Target: an electron affinity of 4.0 eV, within 0.1 eV. Candidates: 14 single layers. Each is calculated in turn with TPSS in VASP. The crystal structures were relaxed beforehand with PBEsol. Known values of the band gap, from earlier calculations:

```
candidate  band gap (eV)
InI                2.099
InBr               2.424
Hf4Se3S5           0.749
HfS2               1.259
InCl               2.815
PtSnSe2S2          0.877
GeS                1.393
BiAsS3             1.466
Hf4SeS7            1.069
As2S3              1.130
PdSeO3             1.315
BiSbS3             1.575
In2S3              1.966
PbSeO3             1.206
```

In earlier results for single layers, band gap and electron affinity mostly move in opposite directions. A candidate with a larger band gap is therefore expected to have a smaller electron affinity.

The first candidate is As2S3, with an electron affinity of 4.3 eV. Too high. Next comes PdSeO3, with a larger band gap of 1.315 eV. Result: 4.0 eV. The result lies within the tolerance, so this is the crystal being sought.